## Screening crystals of three elements by elastic constant C33

We calculate the elastic constant C33 of 12 crystals of three elements with PET-OMAD-S in UPET, one candidate at a time, until one comes within 10 GPa of 123 GPa. From earlier calculations, the volume per atom of every candidate is already known:

| candidate | structure | volume per atom (Å³) |
|---|---|---|
| Hf4AlN3 | P6_3/mmc | 13.4 |
| VWN | P4/nmm | 10.9 |
| ZnCdSe2 | R3m | 25.2 |
| HfTi2N3 | P-3m1 | 10.0 |
| TiAlGa | I4_1md | 15.3 |
| HfZnN2 | I4_1/amd | 11.0 |
| TlBiTe2 | R-3m | 33.6 |
| Ga2HgTe4 | I-4 | 31.2 |
| GeSiC2 | P-4m2 | 11.1 |
| Al3AsP2 | P-3m1 | 16.6 |
| MgSiSe3 | R-3 | 20.9 |
| HfTaCu2 | P-6m2 | 15.8 |

Previous results for crystals of three elements show elastic constant C33 mostly decreasing as volume per atom increases, so the candidates are chosen with that in mind. To begin, we calculate VWN and obtain 514 GPa. Too high, so we pick a candidate with a larger volume per atom. Ga2HgTe4 has 31.2 Å³ and gives 48 GPa. Drawing a straight line through the two latest results, we expect the target near a volume per atom of 27.9 Å³. The closest remaining candidate is ZnCdSe2 (25.2 Å³), which gives 101 GPa. A straight line through the last two results puts the target at a volume per atom of about 22.7 Å³. Of the candidates left, MgSiSe3 comes nearest with 20.9 Å³, and it gives 104 GPa. The result is below the target. Next is HfTaCu2, whose volume per atom is smaller at 15.8 Å³, and it comes out at 248 GPa. Above target. Going to a larger volume per atom, we calculate Al3AsP2 (16.6 Å³) and get 140 GPa. This is where the search stops. Judging by the results and the guiding rule, a matching crystal would have a volume per atom somewhere between 16.6 Å³ and 20.9 Å³. Among the candidates not yet tried, none lies there. The closest result so far is 140 GPa, for Al3AsP2.